# Selecting a crystal from crystals of space group Cmm2 by its transverse speed of sound

This search looks among 10 crystals of space group Cmm2 for one whose transverse speed of sound equals 3.184 km/s, within 0.070 km/s. Candidates are calculated one after the other with PET-OMat-S in UPET.

For all candidates, the mean atomic mass is available before the search begins. The values are as follows.

```
candidate	mean atomic mass (u)
KEuZn5Pd5	87.50
Mg3HgSe2S2	61.95
Fe7NiB4	41.07
TaIr2RuO8	66.20
Hf2NbVO8	52.40
Co7Cu	59.51
Mg3Be3Cd2S8	36.33
Hf2NbAlO8	50.41
Mg3Zn2Hg3Se8	89.83
Co7Ru	64.20
```

In earlier results for crystals of space group Cmm2, the transverse speed of sound mostly falls as the mean atomic mass rises, so that a higher mean atomic mass goes with a lower transverse speed of sound. The candidates are chosen accordingly. The first crystal to be calculated is TaIr2RuO8, and the result is 3.059 km/s. Since the value is too low, a candidate with a lower mean atomic mass is chosen next. This is Co7Ru, whose mean atomic mass is 64.20 u, and its result is 3.213 km/s. That meets the target of 3.184 km/s within the tolerance, and the search stops after two runs.